**Choice of pressure for a target maximum zone-centre phonon frequency without LO shift in TiRu (CsCl type)**

The question is which pressure gives TiRu (CsCl type) a maximum zone-centre phonon frequency without LO shift of 242.7 cm⁻¹, allowing a deviation of 1.0 cm⁻¹. I answer it with VASP, at the r2SCAN level. Only the settings 0, 3, 6 and 9 GPa are open to calculation.

I start at 0 GPa and obtain 228.2 cm⁻¹.
I began at an extreme setting, and the value came out too low. That leaves the settings on a single side, and of these I take 3 GPa next. The result is 235.6 cm⁻¹.
A straight line through the last two runs reaches the target at about 5.9 GPa. The nearest setting available is 6 GPa, which gives 242.5 cm⁻¹.
This meets the target of 242.7 cm⁻¹ within the tolerance, so no further run is needed.